This brief searches 11 films that contain gallium for one whose electron affinity is 4.178 eV, to within 0.050 eV. Each candidate is calculated in turn with HSE06@PBE, using GPAW. Before these calculations, all structures were relaxed with r2SCAN. Below, the band gap of each candidate is given as found in earlier calculations.

<table>
<tr><th>candidate</th><th>crystal structure</th><th>film</th><th>band gap (eV)</th></tr>
<tr><td>AlGa2AsP2(11-20)</td><td>P3m1</td><td>3.9 Å</td><td>2.68</td></tr>
<tr><td>GaAlAs2(010)</td><td>Cm</td><td>6.0 Å</td><td>1.61</td></tr>
<tr><td>Ga5As3P2(100)</td><td>Imm2</td><td>5.9 Å</td><td>0.93</td></tr>
<tr><td>AlGa4P5(100)</td><td>Imm2</td><td>7.8 Å</td><td>2.01</td></tr>
<tr><td>GaTlTe2(100)</td><td>I4/mcm</td><td>8.4 Å</td><td>1.33</td></tr>
<tr><td>GaIn2P3(010)</td><td>Imm2</td><td>12.1 Å</td><td>1.79</td></tr>
<tr><td>AlGa4As5(010)</td><td>Cm</td><td>8.1 Å</td><td>1.72</td></tr>
<tr><td>Li3AlGa2Se3S3(010)</td><td>Cm</td><td>11.0 Å</td><td>3.05</td></tr>
<tr><td>Al2GaN3(11-20)</td><td>P-3m1</td><td>8.7 Å</td><td>1.71</td></tr>
<tr><td>Ga2InAsP2(010)</td><td>Cm</td><td>4.0 Å</td><td>2.48</td></tr>
<tr><td>Al2GaAsP2(11-20)</td><td>P3m1</td><td>5.9 Å</td><td>1.13</td></tr>
</table>

The choice here is guided by earlier results for films that contain gallium: a larger band gap mostly comes with a smaller electron affinity.

1. Calculating AlGa2AsP2(11-20) first gives an electron affinity of 3.398 eV.
2. The result lies below the target. The next candidate therefore has a smaller band gap: Al2GaN3(11-20), at 1.71 eV, which gives 3.815 eV.
3. This is too low, so a crystal with a smaller band gap is tried next: GaTlTe2(100), whose band gap is 1.33 eV. It gives 4.481 eV.
4. A linear estimate based on the last two results points to a band gap of about 1.50 eV, and GaAlAs2(010), the nearest remaining candidate at 1.61 eV, yields 4.193 eV.

That matches the target of 4.178 eV, so this is the crystal that was sought.